A target elastic constant C12 among crystals of space group P4/mmm that contain selenium

Which of these 16 crystals of space group P4/mmm that contain selenium reaches an elastic constant C12 of 58 GPa? A miss of up to 3 GPa is allowed. We compute the elastic constant C12 of one candidate after another, using PET-OMat-S in UPET 0.3.1.

We start from known values. Earlier calculations give the formation energy listed here for each candidate.

| candidate | formation energy (eV/atom) |
|---|---|
| MgHgTeSe | -0.472 |
| AlTlSeS | -0.241 |
| GaTlSeS | -0.236 |
| GeSnTeSe | -0.179 |
| Mg3CdTe3Se | -0.731 |
| Pb4TeSe2S | -0.500 |
| PtGeTeSe | -0.137 |
| ZrWSe4 | -0.394 |
| ZnHgSeS | -0.157 |
| Mg4P2Se | -0.507 |
| Mg4As2Se | -0.504 |
| Zn3PtTeSe3 | -0.278 |
| KLaSn2Se6 | -0.772 |
| Ge2SeS | -0.188 |
| GePb3Se4 | -0.441 |
| Ba2TaAlSe6 | -1.156 |

Earlier work on crystals of space group P4/mmm that contain selenium helps here. In those crystals, the elastic constant C12 mostly rises as the formation energy rises. So we pick candidates accordingly. The first candidate is GaTlSeS. Its elastic constant C12 comes out at 50 GPa. Too low. The next candidate should have a higher formation energy. We take PtGeTeSe (-0.137 eV/atom), which gives 106 GPa. Too high. The next candidate should have a lower formation energy. We take Ge2SeS (-0.188 eV/atom), which gives 70 GPa. Consider where the search has led. The rule we followed, together with the results, puts the formation energy of the wanted crystal between -0.236 eV/atom and -0.188 eV/atom. We have no untried candidate in that range, so the search stops. Of all the results, that of GaTlSeS came nearest, at 50 GPa.